For Cd3TeSe2 (Cmc2_1) I wanted the strain along [100] under uniaxial stress at which the density reaches 5.852 g/cm³, within 0.005 g/cm³. I searched for it with bond-order calculations in LAMMPS. Runs can be done at -3.6, -2.4, -1.2 and 0 % and at no other setting.

The first run, at 0 %, gave 5.828 g/cm³. The value so far is too low. Since stretching a crystal usually lowers its density, I moved to −1.2 %, which gave 5.855 g/cm³.

Since this lies within the tolerance, no further runs were needed. The search took two runs in total. Exactly 5.852 g/cm³ would be reached at about −1.07 %, by interpolation between the runs.